# Search among crystals that contain sulfur for a wanted degree of spin polarisation near the Fermi level

Among 8 crystals that contain sulfur, one with a degree of spin polarisation near the Fermi level of 22.3 % to within 1.0 % was sought. Candidates were calculated one at a time with PBE in VASP 6.6.1. Before these calculations, the structures had been relaxed with PBE+D3(BJ).

For each candidate, the known mean atomic mass is given in the following table.

```
candidate,structure,mean atomic mass (u)
VMoSeS3,P3m1,53.67
VSn2S6,P-3m1,53.41
TaReSe2S2,P-6m2,98.20
VBiS4,P-6m2,64.69
TaReSe2S2,P3m1,98.20
VWSeS3,P3m1,68.32
ZrVS4,P-6m2,45.07
VSnSeS3,P3m1,57.47
```

Since, for crystals that contain sulfur, a higher mean atomic mass has mostly been found together with a lower degree of spin polarisation near the Fermi level, this trend served as a guide for the choice.

Calculation starts with ZrVS4, which gives 52.0 %.

The value lies above the target. The search therefore moves to VWSeS3, whose mean atomic mass of 68.32 u is higher, and obtains 45.1 %.

Too high. A crystal with a higher mean atomic mass is chosen, TaReSe2S2 (P-6m2) (98.20 u), and gives 22.3 %.

The search thus ends with this crystal, which meets the target within the tolerance.